# Which biaxial strain in the (001) plane gives Sr3HfMn2O9 (P4/mmm) the wanted density

The task is to find the biaxial strain in the (001) plane that gives Sr3HfMn2O9 (P4/mmm) a density of 6.527 g/cm³ within 0.004 g/cm³. Each run is a PBEsol calculation in VASP 6.6.1. Runs are restricted to the following settings: -2.25, -1.5, -0.75 and 0 %.

The first run is at 0 % and gives 6.466 g/cm³. So far the value is too low. The next setting follows from the fact that stretching a crystal usually lowers its density, which points to -0.75 %. Its result is 6.492 g/cm³. A straight line through the last two runs reaches the target at about -1.76 %. The nearest available setting is -1.5 %, which gives 6.526 g/cm³. That is within the tolerance, so the search stops here.